### Selecting among crystals that contain tantalum by mean nearest-neighbour distance

This section follows a search through 11 crystals that contain tantalum for a mean nearest-neighbour distance of 2.2279 Å, with a tolerance of 0.0300 Å, where each candidate was calculated in turn with HSE06 in the unnamed plane-wave code. For every candidate, the table below gives the mean atomic mass, which was known beforehand.

```
candidate          mean atomic mass (u)
TaInO4 (P2/c)                        60
HfTi2TaN4 (Pmm2)                     64
HfTaMo4 (Cmmm)                      124
Hf6Ta2Si2GeC (C2)                   131
TaNbBi2O8 (P2)                       68
Ta3Pt (Pm-3n)                       184
TaPt5 (C2/m)                        193
YTaO4 (C2/c)                         56
Zr3TaC4 (Cmmm)                       63
TaO (rock salt)                      98
LuTaN2 (P6_3/mmc)                    96
```

The choice of candidates was guided by a trend seen earlier for crystals that contain tantalum: where the mean atomic mass is higher, the mean nearest-neighbour distance is mostly larger as well.

The first candidate is TaInO4, whose mean nearest-neighbour distance comes out as 1.9597 Å. As the result falls short of the target, TaO, with a higher mean atomic mass of 98 u, is calculated next and gives 2.2224 Å. The value is close enough to 2.2279 Å to identify this crystal as the one sought, after two runs.